The target is a band gap of 3.358 eV ± 0.100 eV for Si3N4 (Fd-3m). The share of Si replaced by Ge is varied, and each setting is evaluated with GLLB-SC in GPAW. The geometries were taken from an earlier relaxation with PBEsol. Of all conceivable settings, runs are possible only at 0, 33.3, 66.7, 83.3 and 100 %.

Starting at 33.3 % gave 4.807 eV. A value above the target was obtained, and one run alone gives no direction, so 0 % was tried next, with the result 5.847 eV. From a straight line through the last two points, the target is expected at approximately 80 %, so the nearest available setting, 83.3 %, was used next, giving 3.740 eV. A linear estimate from the last two results places the target near 98 %. The closest available setting is 100 %, which gave 3.388 eV. The required value of 3.358 eV is reproduced within the tolerance. No further settings were tried.